Candidates among crystals of space group Pmm2 that contain antimony for a required shear modulus

A shear modulus of 28 GPa, to within 1 GPa, is sought among 15 crystals of space group Pmm2 that contain antimony. One candidate at a time is calculated with LDA in CP2K. In the following table, the mean nearest-neighbour distance known from earlier calculations is shown for each candidate.

\begin{tabular}{lr}
\hline
candidate & mean nearest-neighbour distance (Å) \\
\hline
GaInSbP & 2.501 \\
In4Sb3P & 2.669 \\
Al2In2SbAsP2 & 2.467 \\
AlGaSbAs & 2.505 \\
GaIn3Sb2As2 & 2.624 \\
Al2GaInSb4 & 2.650 \\
AlGaIn2Sb4 & 2.682 \\
AlGa7Sb8 & 2.623 \\
Al4SbAsP2 & 2.415 \\
AlGaIn2Sb2As2 & 2.559 \\
GaInSbAs & 2.563 \\
B4SbAsP2 & 2.010 \\
AlBSbAs & 2.268 \\
GaSb3As3P & 2.577 \\
Al4SbAs3 & 2.465 \\
\hline
\end{tabular}

Among crystals of space group Pmm2 that contain antimony, those with a larger mean nearest-neighbour distance have mostly been found to have a lower shear modulus. The choice is guided accordingly.

The search is begun with Al4SbAs3, for which 40 GPa is obtained. As the value lies above the target, AlGaIn2Sb2As2 is selected, having a larger mean nearest-neighbour distance of 2.559 Å. It gives 29 GPa. The crystal sought is AlGaIn2Sb2As2, with a value of 29 GPa.